The question is at which pressure the band gap of BaSnO3 (cubic perovskite) reaches 1.141 eV, within 0.070 eV. Calculations with PBEsol in Quantum ESPRESSO answer it. Calculations can be performed at 0, 5, 10 and 20 GPa and at no other setting.

Run 1: 0 GPa. Result: 0.789 eV. Run 1 used the outermost setting. The value was below the target. Settings past this end do not exist. The search therefore continues inward with 10 GPa. This run gives 1.517 eV.

Drawing a straight line through the last two runs puts the target at about 4.8 GPa. The run is made at 5 GPa, as close as possible. It gives 1.169 eV. This matches the target of 1.141 eV closely enough. The search ends.